**Finding the pressure that gives Ba2TiSnO6 (Fm-3m) a target volume per atom**

The task is to find the pressure at which Ba2TiSnO6 (Fm-3m) has a volume per atom of 12.71 Å³, to within 0.03 Å³. The volume per atom is calculated with LDA in GPAW. Keep in mind that the crystal can be computed at 0, 3, 6 and 9 GPa only.

The search begins with a run at 0 GPa, which gives 12.92 Å³.

The value so far is too high. Since pressure lowers the volume per atom, the next setting to try is 3 GPa, which gives 12.71 Å³. This meets the target of 12.71 Å³ within the tolerance, and the search ends.